At which biaxial strain in the (0001) plane does AlInAsP (P3m1) have a volume per atom of 24.557 Å³, within 0.040 Å³? To be answered by PBE+D3(BJ) calculations in CP2K. Runs are available only at -0.75, 0, +0.75 and +1.5 %.

Run 1, at 0 %: 24.291 Å³. The result is too low, and stretching a crystal usually gives it more volume. That points to +1.5 %, which was run next and gives 24.843 Å³.

From a linear fit to the last two runs, target near +0.72 %. Closest setting +0.75 % gives 24.566 Å³. That meets the tolerance. No further runs needed.